At which strain along [100] under uniaxial stress does the uniaxial stress of ZnGa2S4 (I-4) reach −0.508 GPa, within 0.050 GPa? We answer this with r2SCAN calculations in VASP. The choice of settings is limited to -1, -0.5, +0.5 and +1 %.

At −0.5 %, the first calculation yields −0.247 GPa.

The value so far is too high. Since more stretching needs more tensile stress, the next run uses −1 %. It gives −0.497 GPa.

The result lies within the tolerance, and the target of −0.508 GPa is met after two runs.